Suppose we need the lattice parameter c of TiTaSi2Ge2 (C2) to be 4.99 Å, within 0.01 Å. Calculations with r2SCAN in VASP 6.6.1 tell us which share of Si replaced by In achieves this. Calculations are available only at the following settings: 0, 8.33, 12.5 and 25 %.

At 12.5 %, the first run gives 5.03 Å. The value is above the target, but a single run does not show the direction, so we try 8.33 % next and obtain 5.02 Å. The last step went the right way but not far enough, so we go on to 0 %, which gives 4.99 Å. With that, the target is met within the tolerance, and the search ends.

The following table gathers the runs described in this section, arranged in the order in which they were performed.

| share replaced (%) | c (Å) |
|---|---|
| 12.5 | 5.03 |
| 8.33 | 5.02 |
| 0 | 4.99 |